Here we want to know what biaxial strain in the (110) plane brings the maximum atomic spin moment of Ce3In (Cu3Au type) to 0.54 μB, within a tolerance of 0.01 μB. Each step is a calculation with PBEsol using VASP 6.6.1. Before you choose, check which settings are available. The calculations exist only for -0.75, 0, +0.75 and +1.5 %.

To begin, a run at 0 % yields 0.58 μB.

Since the result is too high and a single run cannot show the direction, we try +0.75 % next, which gives 0.62 μB.

From the last two runs, a linear estimate puts the target at roughly -0.75 %. We take -0.75 %, the nearest available setting, and obtain 0.54 μB.

This result is close enough to the target of 0.54 μB, and the search stops here after three runs.

To keep track of what we did, the next table gathers each run in the order it was made.

| strain (%) | max. spin moment of an atom (μB) |
|---|---|
| 0 | 0.58 |
| 0.75 | 0.62 |
| -0.75 | 0.54 |